This section concerns the share of As replaced by Sb needed for the lattice parameter b of Ga2In2As3P (C2) to reach 5.916 Å, within a tolerance of 0.020 Å. I ran PBE calculations in VASP at successive settings. Calculations can be carried out only at the following settings: 0, 33.3, 66.7 and 100 %.

I started the search at 33.3 %, which gave 6.041 Å.

With the result above the target and no direction yet known, I tried 66.7 % next, which gave 6.155 Å.

The last step moved the wrong way, so I next tried 0 %, on the other side, which gave 5.920 Å.

This is close enough to 5.916 Å to fall within the tolerance, so no further runs were needed.

All runs described above are collected below in the order in which they were made.

| share replaced (%) | b (Å) |
|---|---|
| 33.3 | 6.041 |
| 66.7 | 6.155 |
| 0 | 5.920 |